We look for a crystal among 13 crystals that contain germanium whose band gap is 3.910 eV, to within 0.200 eV. Each candidate is calculated in turn with PBE0, using VASP 6.6.1. Before these calculations, all structures were relaxed with PBE.

Each candidate's mean atomic mass, which is known beforehand, is given below.

```
candidate	mean atomic mass (u)
Si2GeN4 (I-42d)	26.40
Mg2Ge (antifluorite)	40.41
TiGeO4 (Cmmm)	30.75
GeSn2Te3 (P-3m1)	115.47
Cs2GePbI6 (P4/m)	130.71
GeO2 (P6_222)	34.88
LiTaGeO5 (Pnma)	42.56
SiGe3 (P-4m2)	61.49
HfGeO4 (Cmmm)	52.52
Ti2PdPtSiGe (Pmm2)	82.99
TiGe2O6 (C222)	32.12
SiGe4SnN8 (Pm)	39.24
Ge2SnN4 (P2_1/m)	45.71
```

Among crystals that contain germanium, a higher mean atomic mass has mostly gone together with a smaller band gap in earlier results. The search uses this as a guide. The first candidate is GeO2, and its band gap comes out as 5.444 eV. This is too high, so a crystal with a higher mean atomic mass is next: SiGe3, whose mean atomic mass is 61.49 u. It gives 1.458 eV. A straight line through the last two results places the target at a mean atomic mass of about 45.12 u. The closest remaining candidate is Ge2SnN4 (45.71 u), which gives 2.998 eV. Following a straight line through the last two results, the target should lie near a mean atomic mass of 36.36 u. The closest remaining candidate, SiGe4SnN8 at 39.24 u, gives 3.869 eV. It matches the target of 3.910 eV within the tolerance, and the search stops after four runs.